## Selecting one of the crystals of three elements by its mean nearest-neighbour distance

The task: find, among 10 crystals of three elements, one with a mean nearest-neighbour distance of 2.80 Å, to within 0.04 Å. Each candidate is calculated separately with PBE in GPAW. The mean atomic mass is already known for each candidate. The table lists it.

\begin{tabular}{lrr}
\hline
candidate & structure & mean atomic mass (u) \\
\hline
CoIrSi2 & P4/mmm & 77 \\
TiNi2Ge & Pmmn & 59 \\
ScNbFe4 & P-6m2 & 60 \\
ScHO2 & Pnma & 19 \\
WMoB4 & P-6m2 & 54 \\
NbV2Ga & Ama2 & 66 \\
NiAuPb4 & I422 & 181 \\
TaWN2 & Pmm2 & 98 \\
GaCuS2 & P6\_3/mmc & 49 \\
AlCu2Ru & F-43m & 64 \\
\hline
\end{tabular}

In crystals of three elements, mean atomic mass and mean nearest-neighbour distance mostly rise together: a higher mean atomic mass goes with a larger mean nearest-neighbour distance. Earlier results show this, and we use it here.

For WMoB4, the first candidate, the mean nearest-neighbour distance is 1.94 Å. The result is below the target. Next: a crystal with a higher mean atomic mass, namely TaWN2 (98 u). Result: 2.21 Å. Since the result is too low, we choose a crystal with a higher mean atomic mass. This is NiAuPb4, at 181 u. Its result is 2.99 Å. Result: no match. By the search rule and the data so far, the mean atomic mass should lie between 98 u and 181 u. The remaining candidates all fall outside this range. Closest result: NiAuPb4, with 2.99 Å.